### Searching among crystals of three elements for a chosen density

One at a time, 13 crystals of three elements are examined with PBEsol in VASP to find a crystal whose density comes to 10.5 g/cm³, within 0.3 g/cm³.

For each candidate, the mean atomic mass is available in advance, as shown here.

| candidate | structure | mean atomic mass (u) |
|---|---|---|
| ZrTaC2 | Fd-3m | 74.0 |
| Al5As3P2 | Imm2 | 42.2 |
| PtTeS | F-43m | 118.2 |
| AlCu2Ag | Heusler | 65.5 |
| Al2Cl5F | I4/mmm | 31.3 |
| Ta5Pt3Si8 | Pm | 107.2 |
| Sc3HfN4 | Pm-3m | 46.2 |
| Ta2Nb5P7 | C2/m | 74.5 |
| Nb3V2N5 | Amm2 | 45.1 |
| TaMnGa2 | Cmmm | 93.8 |
| ZnSn2O3 | P-3m1 | 58.5 |
| SrPbS2 | R-3m | 89.7 |
| GaIn2As3 | Cc | 87.4 |

Earlier results for crystals of three elements show that those with a higher mean atomic mass mostly also have a higher density, and this guides the choice among the candidates.

The first calculation, for Nb3V2N5, yields 7.7 g/cm³.

Too low, then. Moving to a higher mean atomic mass leads to ZrTaC2 (74.0 u), for which the calculation returns 10.5 g/cm³.

With this value close to 10.5 g/cm³, the search has found its crystal after two runs.